## What biaxial strain in the (001) plane gives Zr3HfC2N2 (Cm) the wanted volume per atom

Target for Zr3HfC2N2 (Cm): a volume per atom of 11.4 Å³, within 0.1 Å³. I vary the biaxial strain in the (001) plane and calculate each setting with LDA in Quantum ESPRESSO. The settings available to me are -4.5, -3, -1.5 and 0 %, and no others.

Starting point: -4.5 %, giving 11.2 Å³. The last result is too low, and stretching a crystal usually gives it more volume. I therefore chose -1.5 % as the next setting. Result: 11.7 Å³.

Drawing a straight line through the last two results, I expect the target near -3.3 %. I run the closest setting, -3 %, and get 11.4 Å³. Close enough to 11.4 Å³. I stop the search after three runs.